The aim of this search is the share of Se replaced by S that brings the density of Tl3AsSe3 (R3m) to 7.4 g/cm³ within 0.1 g/cm³. All runs use r2SCAN in GPAW. I have set up calculations at 0, 33.3, 66.7 and 100 % only. Settings between these values are not possible.

I started at 33.3 %, which gives 7.1 g/cm³.

This is too low. One run does not tell me which direction to go, so I made a second run at 66.7 %, which gives 6.9 g/cm³.

Since the result moved away from the target, I reversed direction to 0 %. There the value is 7.3 g/cm³.

This meets the target within the tolerance, so I concluded the search after three runs.